I ran PET-OMat-S in UPET 0.3.1 to find the strain along [0001] under uniaxial stress at which ZnCdSeS (P3m1) reaches a maximum zone-centre phonon frequency without LO shift of 268 cm⁻¹. The tolerance was 1 cm⁻¹. The settings available to me are -2.4, -1.6, -0.8 and 0 %, and nothing in between.

I started at 0 %. That gives 261 cm⁻¹.
Since the first run already used a setting at the end of the range, there was nowhere to go but back. Its value had been too low. I moved to -1.6 %. That run gives 268 cm⁻¹.
At -1.6 % I get 268 cm⁻¹, which is within tolerance. That ends the search after two runs.